Finding the biaxial strain in the (0001) plane at which Hf3Se5S (R3) has the desired band gap

At what biaxial strain in the (0001) plane does the band gap of Hf3Se5S (R3) reach 0.57 eV, within 0.01 eV? This is determined by calculations with optB88-vdW in CP2K. Runs may be made at -1, -0.5, 0, +0.5 and +1 %. No other settings are possible.

The search begins at -0.5 %, with a result of 0.61 eV. This is too high. One run does not show which direction to take, so a second run is made at +0.5 %. It gives 0.72 eV. The last two runs, joined by a straight line, point to about -0.86 %. At -1 %, the nearest setting available, the result is 0.54 eV. The settings -1 % and -0.5 % are adjacent, and the target, 0.57 eV, falls between their results. Neither lies within the tolerance, so the search ends without a match. The nearest result is that of -1 %, 0.54 eV. Linear interpolation places the target at about -0.79 %.